# Screening crystals of space group Pnma for a target volume per atom

Which of the 10 crystals of space group Pnma reaches a volume per atom of 8.9 Å³, within 0.7 Å³? To answer this, PBE calculations in GPAW are run for one candidate at a time. Already known for all candidates, the mean atomic mass is listed below.

```
candidate  mean atomic mass (u)
VGe2                       65.4
TaGe2                     108.7
AgBiS                     116.3
PbF2                       81.7
Ti2O3                      28.7
PbZrO3                     69.3
SrI2                      113.8
NbGe2                      79.4
MgAgP                      54.4
CoReP                      92.0
```

The choice draws on earlier results for crystals of space group Pnma: those with a higher mean atomic mass mostly show a larger volume per atom.

A first calculation, for TaGe2, yields a volume per atom of 17.2 Å³.

This is too high, so a crystal with a lower mean atomic mass is next: PbF2, with 81.7 u. It gives 16.9 Å³.

With the result too high, VGe2 is chosen for its lower mean atomic mass of 65.4 u. It yields 15.6 Å³.

Too high. Next comes MgAgP, whose mean atomic mass is lower, at 54.4 u, and its result is 17.8 Å³.

With MgAgP, the result moves away from the target, so the mean atomic mass cannot be all that matters. The search proceeds. Since the result is above the target, the next candidate has a lower mean atomic mass. The choice is Ti2O3 (28.7 u), which gives 9.2 Å³.

That value lies close enough to 8.9 Å³, and this crystal ends the search after five runs.